Our question is simple to state: what pressure brings the change in volume per atom of H2C3S2 (P2_1/c) to -17.665 %, to within 0.500 %? Calculations with rVV10 in VASP will tell us. Runs are available at 1.5, 3, 4.5 and 6 GPa and at no other settings.

The first run, at 4.5 GPa, gives -15.044 %. That is too high. With one run we cannot yet tell which way to go, so we try 6 GPa next and get -17.724 %. This lies within the tolerance, so we are done. Exactly -17.665 % would come at roughly 5.97 GPa, as interpolation between the runs shows.